Target mean nearest-neighbour distance of SiGe (C2/c): scan over pressure

This search looked for the pressure at which SiGe (C2/c) had a mean nearest-neighbour distance of 2.3962 Å, within 0.0010 Å. All runs used PBE in VASP 6.6.1. The available settings were 0, 0.5, 1, 1.5 and 2 GPa, and no runs were made at other values.

At 0 GPa, the first calculation gave 2.4014 Å. The next setting followed from physics: pressure usually brings the atoms closer together. As the value was too high, we ran 0.5 GPa, which gave 2.3962 Å. This met the requirement, and no further runs were made.